**Matching a wanted volume per atom for ZrHfVTe6 (P3m1) by adjusting the strain along [1-100] under uniaxial stress**

The task is to find the strain along [1-100] under uniaxial stress that puts the volume per atom of ZrHfVTe6 (P3m1) at 27.167 Å³, with a tolerance of 0.030 Å³. We calculate with PBE+D3(BJ), using VASP. The available settings are 0, +1.5, +3 and +4.5 %. There are no runs at any other setting.

At 0 %, the result is 26.768 Å³. Current value: too low. The physics says that stretching a crystal usually gives it more volume, so the next setting is +1.5 %, and it yields 26.962 Å³.

A linear estimate from the last two runs gives about +3.1 %. The closest available setting is +3 %, and it gives 27.176 Å³. That is within the tolerance, so the search stops here.